**Density of WMo3S8 (Imm2) as a function of biaxial strain in the (010) plane**

The biaxial strain in the (010) plane is varied until the density of WMo3S8 (Imm2) equals 6.05 g/cm³ to within 0.01 g/cm³. Each run is a calculation with PBE+D3(BJ) in VASP. The set of admissible settings is restricted to -2.25, -1.5, -0.75 and 0 %.

A first calculation is carried out at 0 %. It gives 5.82 g/cm³. With the value too low, the relation that stretching a crystal usually lowers its density determines the side on which to continue. The run at −1.5 % returns 5.97 g/cm³. A straight line through the last two runs reaches the target at about −2.30 %. The nearest available setting is −2.25 %, which gives 6.05 g/cm³. This value agrees with the target of 6.05 g/cm³ within the tolerance, so no further run is required.